Which of 14 crystals that contain nitrogen has a Young's modulus of 71.6 GPa, within 10.0 GPa? The Young's modulus is calculated for one candidate at a time with MACE-MPA-0 in MACE 0.3.16.

Earlier calculations give the following formation energies for the candidates.

| candidate | structure | formation energy (eV/atom) |
|---|---|---|
| Sc5InN6 | C2/m | -1.59 |
| TaNbVN3 | Pm | -0.97 |
| CrWN | P4/nmm | -0.22 |
| Al5P4N | R3m | -0.62 |
| Zr2Hf4C3N3 | Cm | -1.44 |
| GaIn5As3N3 | Cm | 0.00 |
| Mg3ZnSi4N8 | P1 | -1.14 |
| YSc2In2N5 | Cm | -1.00 |
| TaNb4VC2N4 | Cm | -0.74 |
| Ti2TaN3 | P-6m2 | -1.34 |
| MnSnN2 | C2/m | 0.24 |
| Mg2Sc6N | Fm-3m | -0.44 |
| Al5InSbN5 | P3m1 | -0.88 |
| Al6GaInN8 | C2/m | -0.82 |

The choice is guided by earlier results for crystals that contain nitrogen, in which the Young's modulus is mostly lower where the formation energy is higher.

1. Starting with Zr2Hf4C3N3, the result is 437.7 GPa.
2. To lower the result, GaIn5As3N3, with a higher formation energy of 0.00 eV/atom, is calculated next: 63.8 GPa.

The search ends here, as this crystal fulfils the requirement.